We look for the biaxial strain in the (100) plane that gives TiTaSi4 (P2_1/m) a density of 6.585 g/cm³, within 0.007 g/cm³, using PBEsol calculations in VASP. The available runs cover -0.5, 0, +0.5 and +1 % and nothing in between.

The first run, at 0 %, gives 6.604 g/cm³. It is known that stretching a crystal usually lowers its density. With the current value too high, the search moves to +1 % and obtains 6.541 g/cm³.

Treating the change between the last two runs as linear, we expect the target near +0.30 %. The run at +0.5 %, the nearest available, gives 6.571 g/cm³. The result for 0 % and the result for +0.5 % lie on either side of 6.585 g/cm³, and these two settings are neighbours, so nothing in between is available. Neither value is within the tolerance. The closest is 6.571 g/cm³, obtained with +0.5 %, and a straight line between the two results reaches the target at about +0.29 %.

All of the runs discussed above are gathered here in the order they were performed.

| strain (%) | density (g/cm³) |
|---|---|
| 0 | 6.604 |
| 1 | 6.541 |
| 0.5 | 6.571 |